# Which of the crystals that contain copper has the wanted maximum zone-centre phonon frequency without LO shift

We look for a maximum zone-centre phonon frequency without LO shift of 231.6 cm⁻¹, within 3.0 cm⁻¹, among 13 crystals that contain copper. The candidates are calculated one after the other with MEAM, run in LAMMPS.

The table below gives the mean atomic mass of each candidate, which is known in advance.

| candidate | mean atomic mass (u) |
|---|---|
| CuPt3 (Pmmm) | 162.20 |
| Co2Cu (CdI2 type) | 60.47 |
| CoCu3 (Cmmm) | 62.39 |
| CoCu (Amm2) | 61.24 |
| Co5Cu (P-3m1) | 59.70 |
| CuPt (P4/mmm) | 129.31 |
| Cu5Pt (Cmmm) | 85.47 |
| Cu4Pt (Immm) | 89.85 |
| Co3Cu4 (R-3m) | 61.57 |
| NiCu2 (I4/mmm) | 61.93 |
| CoCu3 (Cmcm) | 62.39 |
| Cu4Pd (I4/m) | 72.12 |
| Cu3Pt (Cu3Au type) | 96.43 |

In earlier results for crystals that contain copper, crystals with a higher mean atomic mass mostly show a lower maximum zone-centre phonon frequency without LO shift. The choice of candidate follows this trend.

We start the search with Cu5Pt and obtain 208.6 cm⁻¹.

That is too low, so next we pick a crystal with a lower mean atomic mass: Co2Cu, at 60.47 u. It gives 246.3 cm⁻¹.

From the last two points, a straight line gives a mean atomic mass of about 70.22 u for the target. We pick Cu4Pd, whose mean atomic mass of 72.12 u is nearest, and obtain 209.5 cm⁻¹.

We are below the target, so the next crystal should have a lower mean atomic mass. Co3Cu4 fits, with 61.57 u, and gives 230.9 cm⁻¹.

The result lies within the tolerance, so we have found the crystal we wanted after four runs.